Determination of the share of Ti replaced by Zr that gives HfTi3NbN5 (Imm2) a specified volume per atom

This memo describes a search for the share of Ti replaced by Zr at which HfTi3NbN5 (Imm2) has a volume per atom of 11.02 Å³, with a tolerance of 0.07 Å³. The calculations use PBEsol in Quantum ESPRESSO 7.5. Only the following settings can be evaluated: 0, 33.3, 66.7 and 100 %.

The starting point is 100 %. The result there is 11.45 Å³. With the first run at the limit of the range giving too high a value, the remaining settings all lie on one side of it. Of these, 66.7 % is taken next. The result is 10.99 Å³. This meets the tolerance, and the search is complete after two runs. If interpolated between the runs, exactly 11.02 Å³ would correspond to approximately 68.9 %.